Calculations with PBEsol in VASP were used to find the biaxial strain in the (001) plane that brings the density of Zr2Hf5C7 (I4/mmm) to 11.70 g/cm³ within 0.03 g/cm³. Within this data set, the setting takes the values -3, -2, -1 and 0 % only.

Starting at 0 %, the calculation gives 11.12 g/cm³. The result is too low. The side of the next step is fixed by the fact that stretching a crystal usually lowers its density, and the run at −2 % gave 11.49 g/cm³. From a straight line through the previous two runs, the target is expected at about −3.1 %. The next run was therefore made at −3 % and gives 11.68 g/cm³. With this result inside the tolerance, the search is complete. It required three runs.